Using LAK in VASP, we calculate the minimum direct gap of 12 crystals of space group I-42d one at a time until one reaches 2.3 eV, within 0.1 eV. The calculations use crystal structures that had already been relaxed with another method, PBE. For each candidate, the mean atomic mass is known in advance, as the following table shows.

| candidate | mean atomic mass (u) |
|---|---|
| CdGeP2 | 61.75 |
| MgHfN2 | 57.70 |
| Si2GeN4 | 26.40 |
| AgBO2 | 37.67 |
| LiInTe2 | 94.24 |
| ZnGeP2 | 49.99 |
| HfSi2N4 | 41.53 |
| Si2PbN4 | 45.63 |
| InAgSe2 | 95.16 |
| ZrSi2N4 | 29.06 |
| Hf2SiN4 | 63.01 |
| LiBO2 | 12.44 |

Since earlier results for crystals of space group I-42d show that a higher mean atomic mass mostly comes with a smaller minimum direct gap, we choose the next candidate with this in mind.

Beginning with MgHfN2, we find a minimum direct gap of 3.3 eV. Since the result is above the target, we turn to a crystal with a higher mean atomic mass, namely Hf2SiN4 (63.01 u). It gives 2.4 eV. This crystal satisfies the target of 2.3 eV, which ends the search.